Which of 9 crystals of two elements has a mean nearest-neighbour distance of 3.0258 Å within 0.0400 Å? To answer this, candidates were calculated one after another using PBE+D3(BJ) as implemented in the unnamed plane-wave code. The candidates and their known mean atomic mass are as follows.

```
candidate         mean atomic mass (u)
Te3O4 (Pmmm)                      63.8
Bi2Se (P-3m1)                    165.6
SnS2 (CdI2 type)                  60.9
ZrO2 (CdI2 type)                  41.1
HfS2 (Pa-3)                       80.9
NiS (P4/nmm)                      45.4
ZnBi2 (I4/mmm)                   161.1
MoS2 (P6_3/mmc)                   53.4
NbSe2 (P6_3/mmc)                  83.6
```

For crystals of two elements, earlier calculations indicate that the mean nearest-neighbour distance is mostly larger where the mean atomic mass is higher. This relation informed the order in which candidates were examined.

Starting with HfS2, the calculated mean nearest-neighbour distance is 2.5548 Å. Since the result is too low, a candidate with a higher mean atomic mass was selected, namely ZnBi2 (161.1 u), which gives 3.0365 Å. This is the crystal sought, identified after two runs.